Using VASP 6.6.1 with PBEsol, a series of runs is made to locate the share of N replaced by C at which the density of Nb4N5 (I4/m) matches 7.31 g/cm³ to within 0.04 g/cm³. The set of permitted settings is limited to 0, 20, 60, 80 and 100 %, and any run must use one of these.

A first calculation at 20 % returns 7.18 g/cm³.

That is too low, but which way to go is not yet known from one run. A trial at 80 % gives 6.83 g/cm³.

The last step went the wrong way, so the next run is at 0 %, on the other side. It gives 7.40 g/cm³.

Linear interpolation between the results for 0 % and 20 % reaches the target of 7.31 g/cm³ at about 8 %, which is not an available setting. Neither neighbour lies within tolerance, and the nearer result is that of 0 %, at 7.40 g/cm³.